Using UPET 0.3.1 at the PET-OMAD-S level, we search for the share of Al replaced by Ga at which the lattice parameter c of Al2O3 (R-3c) equals 13.21 Å within 0.02 Å. Calculations could be carried out only at 0, 25, 50, 75 and 100 %.

At 25 %, the first result is 13.12 Å.
The first value is below the target, and a single point cannot show the trend. A run at 50 % therefore follows, giving 13.20 Å.
With this result inside the tolerance, the search is complete after two runs in total.